**A worked search: density across crystals of space group C2/m that contain copper**

Which of 10 crystals of space group C2/m that contain copper has a density of 9.117 g/cm³, to within 0.300 g/cm³? We calculate the density for one candidate at a time, using PET-OMat-S in UPET. Before we start, here is the mean atomic mass of each candidate, which is known in advance.

<table>
<tr><th>candidate</th><th>mean atomic mass (u)</th></tr>
<tr><td>Zr2Hf2CuAu</td><td>133</td></tr>
<tr><td>Al3Cu</td><td>36</td></tr>
<tr><td>Cu3AuSn4</td><td>108</td></tr>
<tr><td>Al6Cu2Rh</td><td>44</td></tr>
<tr><td>CoCuAu2</td><td>129</td></tr>
<tr><td>Co2Cu</td><td>60</td></tr>
<tr><td>Ni2CuRu2</td><td>77</td></tr>
<tr><td>InCo2CuO4</td><td>45</td></tr>
<tr><td>NiCu4</td><td>63</td></tr>
<tr><td>Na2Cu2MoO6</td><td>33</td></tr>
</table>

In earlier results for crystals of space group C2/m that contain copper, the mean atomic mass and the density mostly rise together, with a higher mean atomic mass going with a higher density. This tells us which candidate to pick. The search starts with Na2Cu2MoO6, for which we obtain 4.345 g/cm³. That falls short of the target, so we choose a candidate with a higher mean atomic mass, namely Ni2CuRu2 at 77 u. The calculation gives 10.312 g/cm³. If we draw a straight line through the last two results, the target falls at a mean atomic mass of roughly 68 u. The closest remaining candidate is NiCu4 (63 u), which gives 9.012 g/cm³. That is close enough to the target of 9.117 g/cm³, so the search ends with this crystal.